There are 12 films that contain indium. We need one with a band gap of 0.59 eV within 0.07 eV. Each candidate is run separately with LDA in GPAW.

The candidates and their mean nearest-neighbour distance, as found in earlier calculations, are as follows.

```
candidate         crystal structure                     film  mean nearest-neighbour distance (Å)
InAgAsI(11-20)                  R3m                    6.5 Å                                 2.59
AlIn2SbAs2(100)                Imm2                    8.5 Å                                 2.55
AlInAsP(11-20)                  R3m                    4.0 Å                                 2.37
InAlN2(110)                   I-42d                    8.2 Å                                 1.90
InTl3Pb2(11-20)                   –  10 Å, In at the surface                                 3.22
In3Ni2(0001)                  P-3m1                   15.7 Å                                 2.59
AlIn2Sb3(11-20)                P3m1                    9.0 Å                                 2.70
Al5In2(100)                    C2/m                    8.9 Å                                 2.80
AlInSbN(11-20)                  R3m                    5.8 Å                                 2.09
AlIn2As2P(010)                   Cm                    4.1 Å                                 2.40
AlGa2In2As5(010)                 Cm                    4.1 Å                                 2.43
Al2In2As3P(010)                  Cm                    4.1 Å                                 2.40
```

Guide for the choice: among films that contain indium, a larger mean nearest-neighbour distance has mostly come with a smaller band gap in earlier results.

We start with Al5In2(100). Result: 0.00 eV.

Too low, so we look for a smaller mean nearest-neighbour distance. AlIn2SbAs2(100) has 2.55 Å. It gives 0.85 eV.

Too high. We choose AlIn2Sb3(11-20), with a larger mean nearest-neighbour distance of 2.70 Å. It gives 0.69 eV.

Search closed. Based on the results so far and the search rule, the target crystal should have a mean nearest-neighbour distance between 2.70 Å and 2.80 Å. No untried candidate falls in that range. The closest result was that of AlIn2Sb3(11-20), at 0.69 eV.